The aim is to find, among 8 films with (001) faces, a crystal whose ionisation energy is 7.12 eV within 0.09 eV. Each candidate is calculated in turn with PBEsol in SIESTA. The structures used here had earlier been relaxed with r2SCAN.

Earlier calculations give the band gap of each candidate, as listed below.

```
candidate     crystal structure    film  band gap (eV)
ZnSb(001)                  Pbca  12.1 Å            0.4
MgZnO2(001)            I4_1/amd   8.5 Å            1.6
MgH2(001)                rutile  18.0 Å            3.2
Cu2S(001)              P4_32_12   7.8 Å            1.1
Sr2PdO3(001)               Immm  12.7 Å            0.2
TaInO4(001)                P2/c   5.2 Å            2.6
AgReO4(001)              I4_1/a  11.3 Å            2.0
YWN3(001)                  C2/c   5.8 Å            1.7
```

Earlier results for films with (001) faces link band gap and ionisation energy: where the band gap is larger, the ionisation energy is mostly higher. This rule guides the search. The first calculation, for ZnSb(001), gives 4.52 eV. The result is too low. Next is AgReO4(001), whose band gap is larger at 2.0 eV, and it gives 7.07 eV. AgReO4(001) meets the target with 7.07 eV, after two runs.